Search over share of N replaced by C for the target mean nearest-neighbour distance of TiMo3N4 (P-6m2)

Objective: find the share of N replaced by C at which the mean nearest-neighbour distance of TiMo3N4 (P-6m2) reaches 2.1599 Å, within 0.0030 Å. Method: PBEsol calculations in GPAW. Calculations can be carried out for 0, 25, 50, 75 and 100 % only, and at no other setting.

The first run, at 0 %, gives 2.1308 Å. The first run used an end setting of the range and the result was too low. Only settings on one side remain. The next run uses 25 %, which gives 2.1317 Å.

Continuing in the same direction, the run at 75 % gives 2.1512 Å. Drawing a straight line through the last two points puts the target near 97 %. The run at 100 %, the closest available setting, gives 2.1681 Å. The results for the adjacent settings 75 % and 100 % enclose 2.1599 Å, yet each lies outside the tolerance. The closest result belongs to 100 % and amounts to 2.1681 Å. Joining the two results by a straight line gives an estimate of about 88 % for the target.